At what pressure does the lattice parameter a of RuMo2Si6 (P-3m1) come to 3.61 Å, within 0.01 Å? This is settled by calculations with VASP using r2SCAN. It should be kept in mind that the available settings are limited to 0, 1.5, 3 and 6 GPa.

A calculation at 0 GPa provides the starting value of 3.66 Å.

The result so far was too high, and since pressure usually shortens the lattice parameters, the next run used 1.5 GPa, which gave 3.65 Å.

A linear estimate based on the two latest runs gives roughly 7.5 GPa, and the calculation at the closest available setting, 6 GPa, returns 3.61 Å.

This value is within the tolerance of the target, so no further runs were needed, and the search was complete after three runs.